# Search among crystals of three elements by band gap

Sought is the one among 14 crystals of three elements whose band gap equals 1.5 eV within 0.1 eV. Each candidate is calculated in turn with RPBE+D3 using VASP. Before these calculations, all structures had been relaxed with PBE. Below, each candidate appears with its known mean atomic mass.

| candidate | mean atomic mass (u) |
|---|---|
| Li3PSe4 (I-42m) | 45.96 |
| In4SeS3 (Pm) | 79.30 |
| Si2GeN4 (P2_1/m) | 26.40 |
| LiGaO2 (P4/mmm) | 27.17 |
| Au9HgSn2 (C2) | 184.23 |
| In3Sb2As (Cmc2_1) | 110.48 |
| SrAg2As2 (I4/mmm) | 90.64 |
| Cs4Br3Cl (Cmmm) | 100.85 |
| Mg2CdO3 (Immm) | 34.84 |
| KAgBr2 (P4/mmm) | 76.69 |
| LaAlGe (I4_1md) | 79.51 |
| SiGeSn2 (C2/m) | 84.53 |
| BeAu4O6 (R-3m) | 81.17 |
| CaPbO2 (Pmma) | 69.82 |

Guiding the choice is a trend seen in earlier results for crystals of three elements: a higher mean atomic mass mostly goes with a smaller band gap. First comes Au9HgSn2, whose band gap comes out as 0.0 eV. For In3Sb2As, chosen for its lower mean atomic mass of 110.48 u after a result that was too low, the calculation gives 0.0 eV. Since the result is too low, the next candidate has a lower mean atomic mass. CaPbO2, with 69.82 u, gives 1.6 eV. The target of 1.5 eV is met within the tolerance by this crystal, and no further candidates are needed.